We search for the biaxial strain in the (100) plane that brings the mean nearest-neighbour distance of HfFe5Ge2Sn2 (Cm) to 2.5709 Å, within 0.0010 Å, using PBE calculations in the unnamed code. Only the settings 0, +1, +2 and +3 % are accessible to the calculations.

We start at 0 % and obtain 2.5545 Å. Because stretching a crystal usually moves its atoms apart, a value that is too low points to the next setting, +2 %. It gives 2.5711 Å. This satisfies the target within tolerance, and the search ends. Interpolation between the runs places exactly 2.5709 Å at about +1.98 %.